This search concerns AlGa5As6 (Cm): which biaxial strain in the (001) plane gives a strain normal to the plane of 0.51 %, within 0.09 %? Each run is a MACE-MPA-0+D3(BJ) calculation in MACE. We can only run the calculations at -1.5, -0.75, +0.75 and +1.5 %.

The first run, at -1.5 %, gives 0.95 %.

Because a crystal that is stretched in a plane usually gets thinner across it and the current value is too high, the next setting to try is +0.75 %. This yields -0.46 %.

The linear estimate from the last two runs puts the target near -0.80 %. We run at -0.75 %, the closest setting available, and get 0.47 %.

The result matches the target within the tolerance, so we stop here.